The goal is a longitudinal speed of sound of 2.3 km/s, within 0.1 km/s. We test 11 crystals of two elements one by one, using PET-OMat-S+D3(BJ) in UPET.

The mean nearest-neighbour distance of the candidates, from earlier calculations, is listed below.

```
candidate           mean nearest-neighbour distance (Å)
ZnSe (zinc blende)                                 2.45
ZnS (zinc blende)                                  2.33
BaO (rock salt)                                    2.78
Te7Se5 (P1)                                        2.63
InSb (wurtzite)                                    2.83
MgS (wurtzite)                                     2.43
CsF (zinc blende)                                  2.85
SrH2 (fluorite)                                    2.51
SnO2 (Pbcn)                                        2.05
InN (zinc blende)                                  2.17
CdTe (zinc blende)                                 2.83
```

In earlier results for crystals of two elements, a lower longitudinal speed of sound mostly comes with a larger mean nearest-neighbour distance. Candidates are chosen with this in mind.

For Te7Se5, the first candidate, the longitudinal speed of sound is 2.8 km/s. Too high, so a crystal with a larger mean nearest-neighbour distance is tried: BaO, at 2.78 Å, which gives 4.7 km/s. BaO breaks the rule of thumb. Its result lies further from the target. Other factors besides mean nearest-neighbour distance matter. The search continues. Since the value is too high, we try CsF. Its mean nearest-neighbour distance of 2.85 Å is larger. The result is 2.3 km/s. The tolerance is met. The search is complete after three runs.